We searched 11 crystals with the fluorite structure for one with a maximum zone-centre phonon frequency without LO shift of 156.2 cm⁻¹, within 8.0 cm⁻¹. Each candidate was calculated in turn with PBE in Quantum ESPRESSO 7.5.

We list below the bulk modulus of each candidate. The values come from earlier calculations.

<table>
<tr><th>candidate</th><th>bulk modulus (GPa)</th></tr>
<tr><td>HgF2</td><td>85.80</td></tr>
<tr><td>SrBr2</td><td>27.81</td></tr>
<tr><td>LiGa2</td><td>35.14</td></tr>
<tr><td>PbF2</td><td>67.80</td></tr>
<tr><td>CaF2</td><td>77.99</td></tr>
<tr><td>BaF2</td><td>53.88</td></tr>
<tr><td>CdF2</td><td>93.79</td></tr>
<tr><td>NiSi2</td><td>145.28</td></tr>
<tr><td>BaCl2</td><td>29.21</td></tr>
<tr><td>BaBr2</td><td>24.36</td></tr>
<tr><td>SrCl2</td><td>33.70</td></tr>
</table>

The choice of candidates followed a trend from earlier results for crystals with the fluorite structure. In these, the bulk modulus and the maximum zone-centre phonon frequency without LO shift mostly rise together.

CaF2 was calculated first. It gives 306.3 cm⁻¹.

The value is too high. The next candidate, SrBr2, has a lower bulk modulus of 27.81 GPa and gives 107.2 cm⁻¹.

A straight line through the last two results puts the target at a bulk modulus of about 40.16 GPa. Of the remaining candidates, LiGa2 comes nearest (35.14 GPa). It gives 394.9 cm⁻¹.

A straight line through the last two results points to a bulk modulus near 29.06 GPa. The nearest candidate left is BaCl2 (29.21 GPa), and it gives 153.2 cm⁻¹.

Its value matches 156.2 cm⁻¹ within the tolerance, so this crystal is the one we looked for.